Which strain along [010] under uniaxial stress brings La3Al3N2O6 (Cm) to the desired uniaxial stress

Using PBEsol in VASP, I searched for the strain along [010] under uniaxial stress at which the uniaxial stress of La3Al3N2O6 (Cm) equals 4.535 GPa, within a tolerance of 0.500 GPa. Please keep in mind that the runs are restricted to -3, -1.5, +1.5 and +3 %.

A first run at +1.5 % gave a value of 2.421 GPa. With the result too low, I relied on the fact that more stretching needs more tensile stress. That points towards +3 %, which gave 4.672 GPa. With this result the target is met within the tolerance, after two runs.